Which of 10 crystals of two elements has a shear modulus of 18.18 GPa, within a tolerance of 4.00 GPa? To answer this, the shear modulus of individual candidates is calculated in turn with r2SCAN+SOC in the unnamed plane-wave code. For each candidate, the mean nearest-neighbour distance has been determined in previous calculations, as summarised in the table below.

```json
[
  {"candidate": "AlRu", "structure": "CsCl type", "mean nearest-neighbour distance (Å)": 2.5822},
  {"candidate": "LaPd3", "structure": "Cu3Au type", "mean nearest-neighbour distance (Å)": 2.9706},
  {"candidate": "NbN", "structure": "rock salt", "mean nearest-neighbour distance (Å)": 2.2056},
  {"candidate": "InSb", "structure": "rock salt", "mean nearest-neighbour distance (Å)": 3.0464},
  {"candidate": "SnS", "structure": "rock salt", "mean nearest-neighbour distance (Å)": 2.9022},
  {"candidate": "TaZn2", "structure": "cubic Laves", "mean nearest-neighbour distance (Å)": 2.6315},
  {"candidate": "NbC", "structure": "rock salt", "mean nearest-neighbour distance (Å)": 2.2408},
  {"candidate": "HfMo2", "structure": "cubic Laves", "mean nearest-neighbour distance (Å)": 2.8204},
  {"candidate": "NaBi", "structure": "P4/mmm", "mean nearest-neighbour distance (Å)": 3.4207},
  {"candidate": "CdS", "structure": "wurtzite", "mean nearest-neighbour distance (Å)": 2.5434}
]
```

In selecting candidates, use is made of the observation, based on earlier results for crystals of two elements, that a larger mean nearest-neighbour distance is mostly associated with a lower shear modulus.

The first candidate is TaZn2, with a shear modulus of 107.15 GPa.

The result is above the target, which points to a crystal with a larger mean nearest-neighbour distance. For LaPd3, with a mean nearest-neighbour distance of 2.9706 Å, the value obtained is 48.06 GPa.

Drawing a straight line through the two most recent results, the target corresponds to a mean nearest-neighbour distance of roughly 3.1421 Å. Among the candidates left, InSb, with 3.0464 Å, lies closest, and its calculation gives 21.62 GPa.

The result matches the target of 18.18 GPa within the tolerance, so this crystal is identified as the one sought.